## The density of AlIn5N6 (P-4m2) as a function of biaxial strain in the (001) plane

At which biaxial strain in the (001) plane does the density of AlIn5N6 (P-4m2) come to 6.384 g/cm³, to within 0.004 g/cm³? This question is addressed through r2SCAN calculations carried out in VASP. Runs are possible at 0, +0.75, +1.5 and +2.25 % and at no other settings.

The initial run was made at 0 % and produced 6.473 g/cm³. It is established that stretching a crystal usually lowers its density. Given that the value so far is too high, the next setting to examine is +0.75 %, and its result is 6.441 g/cm³. A linear estimate from the last two results places the target at about +2.09 %. The run was made at +2.25 %, the closest setting available, and yielded 6.386 g/cm³. The search is therefore complete, having required three runs in total.